Selecting from crystals of three elements by volume per atom

Our target is a volume per atom of 14.3 Å³, with a tolerance of 0.9 Å³, somewhere among 10 crystals of three elements. We calculate the candidates one by one with PBE+D3 in CP2K 2026.2. We already have the mean atomic mass for all candidates, as listed here.

| candidate | structure | mean atomic mass (u) |
|---|---|---|
| NaInCl4 | C2/m | 46.60 |
| AlInBi2 | R3m | 139.94 |
| Na3Li5Se4 | P-43m | 34.96 |
| Ba2ZnBi2 | Ibam | 151.60 |
| Cd3Te2Se | P3m1 | 111.90 |
| GaIn3N4 | P-43m | 58.78 |
| Si3Bi2O9 | P6_3/m | 46.16 |
| Sr3GeO | Pm-3m | 70.30 |
| Mg3ZnO4 | Pm-3m | 25.29 |
| In3AsP2 | Cm | 80.22 |

In earlier results for crystals of three elements, the volume per atom has mostly been larger where the mean atomic mass is higher, so the mean atomic mass serves as a guide for picking candidates.

We start with AlInBi2, which gives 36.0 Å³.

Too high, so we choose a lower mean atomic mass. The next candidate is Si3Bi2O9 (46.16 u), which gives 14.2 Å³.

Since this matches 14.3 Å³ within the tolerance, the search ends with this crystal.